A band gap of 1.1 eV, within 0.2 eV, was sought among 15 crystals that contain germanium by calculating one candidate at a time with HSE06 in VASP 6.6.1. The geometries were taken from an earlier relaxation with PBEsol.

Known values of mean atomic mass for the candidates are given in the table.

\begin{tabular}{lr}
\hline
candidate & mean atomic mass (u) \\
\hline
SiGe (I-4m2) & 50.4 \\
ZrHf2GeO8 (P2/m) & 54.1 \\
GeSn3Se8 (C2) & 88.4 \\
Zr2HfGeS8 (Pmm2) & 57.5 \\
ReGe (P2\_13) & 129.4 \\
Si3Ge4 (R3m) & 53.5 \\
Cr12CdHgGe2 (Fm-3) & 67.6 \\
CdCuAgGeTe4 (C2) & 108.4 \\
HfPdGe (half-Heusler) & 119.2 \\
GeO2 (I4\_1/amd) & 34.9 \\
Sc2SiGeO7 (Cm) & 27.5 \\
HfTiSiGeO8 (I-4m2) & 37.9 \\
MgAg2GeS4 (I-42m) & 55.1 \\
GeSn3O8 (Pmmm) & 46.4 \\
Ge2SnN4 (R3m) & 45.7 \\
\hline
\end{tabular}

Earlier results for crystals that contain germanium show that those with a higher mean atomic mass mostly have a smaller band gap. This relation was used to guide the choice of candidates. A value of 0.6 eV was obtained for the first candidate, CdCuAgGeTe4. This result is too low, so a candidate with a lower mean atomic mass was taken next: Cr12CdHgGe2, with a mean atomic mass of 67.6 u. It gave 0.0 eV. The calculation for Cr12CdHgGe2 contradicted the rule of thumb by moving away from the target. Other factors besides the mean atomic mass are therefore involved, and the search was continued. A crystal with a lower mean atomic mass was needed after this low value, and SiGe, at 50.4 u, was calculated, giving 1.1 eV. This crystal was therefore identified as the one sought, after three runs.